# Locating a crystal with a specified band gap among crystals with the zinc-blende structure

The aim is to find, among 14 crystals with the zinc-blende structure, one with a band gap of 0.972 eV within 0.080 eV. Candidates are calculated one by one using SCAN in GPAW 26.7.0. Each candidate's mean atomic mass has already been determined and is shown in the following table.

| candidate | mean atomic mass (u) |
|---|---|
| ZnTe | 96.49 |
| InSb | 118.29 |
| HfC | 95.25 |
| BP | 20.89 |
| CuI | 95.22 |
| CdSe | 95.69 |
| HgTe | 164.09 |
| TiC | 29.94 |
| SiSn | 73.40 |
| AlSb | 74.37 |
| MgSe | 51.64 |
| AlP | 28.98 |
| SnC | 65.36 |
| GaP | 50.35 |

In earlier results for crystals with the zinc-blende structure, crystals whose mean atomic mass is higher mostly have a band gap that is smaller. This trend steers the search. First, HgTe is calculated, giving 0.000 eV. The result lies below the target. We therefore move to a lower mean atomic mass and try InSb (118.29 u), which gives 0.000 eV. As the value falls short of the target, a crystal with a lower mean atomic mass is chosen next. This is AlSb, at 74.37 u, and the result is 1.406 eV. Linear estimate for the mean atomic mass at the target: about 87.93 u. Nearest remaining candidate: CuI, at 95.22 u, giving 1.520 eV. Against the rule of thumb, CuI takes the value further from the target. Clearly the mean atomic mass is not all that matters, and the search goes on. As the value exceeds the target, a crystal with a higher mean atomic mass is chosen next. This is CdSe, at 95.69 u, and the result is 0.950 eV. As this falls within the tolerance, the search ends with this crystal after five runs.